The aim is to find the strain along [0001] under uniaxial stress at which the volume per atom of InAlN2 (P3m1) reaches 12.851 Å³, within 0.010 Å³. This is determined with WC calculations in Quantum ESPRESSO. Runs are available at -1, 0, +1 and +2 % and at no intermediate or further settings.

A first run at 0 % results in 12.910 Å³.
It is known that stretching a crystal usually gives it more volume. With the current value too high, this points to -1 % as the next setting. The run gave 12.849 Å³.
This is within the tolerance, so the search ends after two runs.